Adjusting strain along [11-20] under uniaxial stress to obtain a given volume per atom for GeSnSe2 (R-3m)

For GeSnSe2 (R-3m), we seek the strain along [11-20] under uniaxial stress that brings the volume per atom to 25.052 Å³, allowing a deviation of 0.020 Å³. The values come from CP2K 2026.2 calculations with PBEsol. Calculations are available at 0, +1.2, +2.4 and +3.6 % and at no other settings.

We begin at 0 %, where the calculation yields 24.808 Å³. The value so far is too low. Since stretching a crystal usually gives it more volume, the next setting is +2.4 %, which gives 25.063 Å³. That is close enough to the target of 25.052 Å³, so no further run is needed. An interpolation between the runs places the exact value of 25.052 Å³ at about +2.30 %.